Biaxial strain in the (010) plane and the mean nearest-neighbour distance of Al4Sb3As (Cm)

Question: at which biaxial strain in the (010) plane does the mean nearest-neighbour distance of Al4Sb3As (Cm) reach 2.605 Å, within 0.002 Å? Answered by calculations with PET-OMat-S in UPET 0.3.1. Runs can be made only at -1.5, -0.75, 0, +0.75 and +1.5 %.

Starting at 0 %: 2.594 Å.
Result so far: too low. Known relation: stretching a crystal usually moves its atoms apart. Next setting accordingly: +1.5 %. Value: 2.613 Å.
Estimate (straight line, last two runs): +0.87 %. Available setting closest to it: +0.75 %, with 2.604 Å.
That meets the target of 2.605 Å within the tolerance, so no further run is needed.